Selecting one of the crystals that contain tungsten by its maximum zone-centre phonon frequency without LO shift

The question here is which of 16 crystals that contain tungsten has a maximum zone-centre phonon frequency without LO shift of 294.63 cm⁻¹, to within 30.00 cm⁻¹. I calculated the maximum zone-centre phonon frequency without LO shift of the candidates one after another with PET-MAD-S 1.6, using UPET. The following table gives the previously calculated volume per atom for each candidate.

```
candidate         volume per atom (Å³)
W4BO (I-4m2)                      12.5
ZrWMo4N6 (P3m1)                   10.4
WMoB4 (R3m)                        9.1
HfWCN (Pmn2_1)                    11.3
TiAlCuW (F-43m)                   14.7
W2SiB (P-6m2)                     13.0
W5Si9Ge (Fmm2)                    13.5
W3Mo5N8 (Cm)                      10.1
W2MoN3 (P3m1)                     11.8
Nb2WCN2 (C2)                      10.8
Li2TiWO6 (P4/m)                   10.6
AlRu2W (Heusler)                  14.2
WMo6 (Fmmm)                       15.8
BaWS4 (I4_1/a)                    28.6
PtWGe2 (Heusler)                  15.0
TaWMo4P6 (Pmm2)                   14.7
```

The choice of candidates was guided by earlier results for crystals that contain tungsten, in which a larger volume per atom was mostly accompanied by a lower maximum zone-centre phonon frequency without LO shift.

I began with W4BO and found a maximum zone-centre phonon frequency without LO shift of 731.73 cm⁻¹. The result lies above the target, which calls for a larger volume per atom. I took WMo6, at 15.8 Å³, and its calculation gave 216.26 cm⁻¹. Drawing a straight line through the two most recent points, I expect the target at a volume per atom of roughly 15.3 Å³. I therefore calculated PtWGe2, whose volume per atom of 15.0 Å³ is the closest left, and obtained 193.42 cm⁻¹. The result for PtWGe2 moved away from the target, contrary to the rule of thumb, so the volume per atom is evidently not all that matters. I continued the search nonetheless. With the result too low, I selected W5Si9Ge, which has a smaller volume per atom of 13.5 Å³. It yielded 437.97 cm⁻¹. A linear estimate from the last two results places the target near a volume per atom of 14.4 Å³. The nearest remaining candidate is AlRu2W, with 14.2 Å³, which gave 291.52 cm⁻¹. This crystal is therefore the one I was looking for.